The search covers 11 crystals that contain nitrogen, of which one with a density of 8.1 g/cm³, to within 0.2 g/cm³, is required. Each candidate is calculated individually with rSCAN in VASP.

Each candidate is listed below with its mean atomic mass, which does not need to be calculated.

| candidate | mean atomic mass (u) |
|---|---|
| Al2GaN3 (P3m1) | 28 |
| AlGa2N3 (Imm2) | 35 |
| Nb4Cr4CN3 (Amm2) | 53 |
| Zr2CN (R-3m) | 52 |
| Ta3BiN4O4 (Cm) | 73 |
| Si3Ge2SnN8 (C2) | 33 |
| Zr2Hf2TiN5 (R-3m) | 66 |
| InN (NiAs type) | 64 |
| InAlN2 (P3m1) | 42 |
| Nb5C2N3 (R-3m) | 53 |
| Ba2H3NO6 (P-62m) | 32 |

The choice is guided by a trend in earlier results for crystals that contain nitrogen: those with a higher mean atomic mass mostly show a higher density.

For AlGa2N3, the first candidate, the calculation yields 5.2 g/cm³.

Being too low, this value points to a crystal with a higher mean atomic mass. Nb4Cr4CN3, with 53 u, is calculated next and gives 7.7 g/cm³.

To raise the result, the search moves to a higher mean atomic mass, selecting Zr2Hf2TiN5 (66 u). The value obtained is 9.6 g/cm³.

The result lies above the target. A candidate with a lower mean atomic mass is therefore selected, namely InN, at 64 u, and its calculation yields 8.2 g/cm³.

Accordingly, this is the crystal that was looked for, and no further candidates need be examined.